Calculations with PBE, run in CP2K 2026.2, were used to find the share of Cl replaced by Br that brings the Debye temperature of NaCl (rock salt) to 234.2 K, allowing a deviation of 5.0 K. For this question the available runs cover 0, 25, 50, 75 and 100 % only.

At 25 %, the starting point, the calculation yields 276.8 K. The value lies above the target. With only one point it is unclear in which direction to move, so the next run is at 0 %. It gives 309.8 K.

A straight line through the last two runs reaches the target at about 57 %. The nearest available setting is 50 %, which gives 250.7 K. A linear estimate from the last two results puts the target near 64 %, so the next run is at 75 %, the closest setting available, and gives 231.1 K. This result lies within the tolerance, and the search ends.